Crystals with the rock-salt structure that contain phosphorus screened for a wanted elastic constant C11

We searched 8 crystals with the rock-salt structure that contain phosphorus for one with an elastic constant C11 of 309.96 GPa, within 6.00 GPa. Each candidate was calculated in turn with MACE-MPA-0 in MACE. Earlier calculations provide the volume per atom for all candidates. The table lists them.

```
candidate	volume per atom (Å³)
YP	22.78
GaP	16.82
ScP	18.74
TiP	14.97
InP	21.10
NbP	15.19
LaP	27.78
PrP	26.29
```

Among crystals with the rock-salt structure that contain phosphorus, a larger volume per atom mostly goes with a lower elastic constant C11, according to earlier results. This trend guided the search.

1. The first candidate is GaP. Its elastic constant C11 is 204.85 GPa.
2. The result falls short of the target. TiP, with its smaller volume per atom of 14.97 Å³, gives 308.20 GPa.

The result lies within the tolerance. This crystal is the one sought for a target of 309.96 GPa, found after two runs.